At which biaxial strain in the (10-10) plane does the volume per atom of MgCdSeS (P3m1) reach 25.945 Å³, within 0.030 Å³? Calculations with PBE in VASP 6.6.1 answer this. Settings other than -2.4, -1.6, -0.8 and 0 % are not available.

A first run at 0 % yields 26.351 Å³. Because stretching a crystal usually gives it more volume, a value that is too high calls for a move to -0.8 %. That setting gives 26.142 Å³. A linear estimate from the last two runs puts the target near -1.55 %. The closest setting available is -1.6 %, which gives 25.935 Å³. This meets the target within the tolerance, and no further runs are needed.